**The band gap of crystals that contain indium: selection of a crystal with the wanted value**

From 11 crystals that contain indium, a crystal with a band gap of 0.313 eV, within 0.040 eV, is to be found. Candidates are calculated singly with RPBE+D3 in GPAW.

The mean nearest-neighbour distance of each candidate is known from earlier calculations and is listed below.

| candidate | structure | mean nearest-neighbour distance (Å) |
|---|---|---|
| Al2GaInO6 | R3 | 1.931 |
| GaInS2 | P6_3mc | 2.463 |
| AlGa2InAs2N2 | P3m1 | 2.170 |
| GaInSb2 | P-4m2 | 2.736 |
| InSe | R3m | 2.678 |
| GaIn2As3 | P-3m1 | 2.784 |
| NaSrIn3P4 | P-43m | 2.674 |
| GaInTe2 | P6_3mc | 2.705 |
| InSe | zinc blende | 2.851 |
| GaInSb2 | P3m1 | 2.728 |
| In2SeS | P-3m1 | 2.615 |

Earlier results for crystals that contain indium show that those with a larger mean nearest-neighbour distance mostly have a smaller band gap. This is used to guide the choice of candidates.

1. For GaInS2, the first candidate, the band gap comes out as 0.926 eV.
2. This is too high, so a crystal with a larger mean nearest-neighbour distance is taken next: NaSrIn3P4, with 2.674 Å. It gives 0.416 eV.
3. A straight line through the last two results puts the target at a mean nearest-neighbour distance of about 2.717 Å. GaInSb2 (P3m1) comes nearest among those left (2.728 Å) and gives 0.000 eV.
4. The result is too low. InSe (R3m), whose mean nearest-neighbour distance is smaller at 2.678 Å, follows and gives 0.302 eV.

The search among the crystals ends here, since this one fulfils the condition.